Which of the crystals that contain gallium has the wanted minimum direct gap

I wanted one of 12 crystals that contain gallium with a minimum direct gap of 1.232 eV, within 0.100 eV. The candidates were calculated one by one with PBE in CP2K 2026.2. The structures themselves come from an earlier relaxation with PBEsol, not with the method used here.

For each candidate, the mean atomic mass is already available:

```
candidate        structure  mean atomic mass (u)
AlGa3O6                 R3                  33.2
LaYGa2O6               R32                  46.3
Ba3NbGa3Si2O14        P321                  43.2
Al2GaSb3                Cm                  81.5
GaAgSeS         I2_12_12_1                  72.2
AlGa4InP6               R3                  50.5
Al2Ga3InAs4P2           P1                  61.6
YGaN2                 P3m1                  46.7
GaAlN2                  Pm                  31.2
Y3Sc2GaN6             P3m1                  42.5
Ga3AlAs4                Cm                  67.0
Ga2SnO4               Ama2                  46.0
```

For crystals that contain gallium, earlier results suggest that those with a higher mean atomic mass mostly have a smaller minimum direct gap. That helps narrow down which candidate to try.

The first calculation is for Ba3NbGa3Si2O14. It gives 3.728 eV.

Since the result is above the target, I picked a crystal with a higher mean atomic mass, Ga3AlAs4 with 67.0 u, and got 0.676 eV.

A straight-line fit to the last two points suggests a mean atomic mass of about 62.7 u. That makes Al2Ga3InAs4P2 (61.6 u) the best remaining pick, and it comes out at 1.031 eV.

That's below the target. Next is AlGa4InP6, whose mean atomic mass is lower at 50.5 u, and it gives 1.313 eV.

It's within the tolerance, so this is the one. Total: four runs.